The goal is the biaxial strain in the (10-10) plane at which CoNiSi4 (R-3m) has a volume per atom of 12.577 Å³, to within 0.010 Å³. Each run uses PBEsol in VASP. The choice of setting is limited to -1, -0.5, 0, +0.5 and +1 %.

A first calculation at 0 % gives 12.648 Å³.

Current value: too high. Because stretching a crystal usually gives it more volume, we move to −0.5 %. Result: 12.575 Å³.

Close enough to the target of 12.577 Å³. The search ends after two runs.

The exact value 12.577 Å³ would fall at roughly −0.486 %, by interpolation between runs.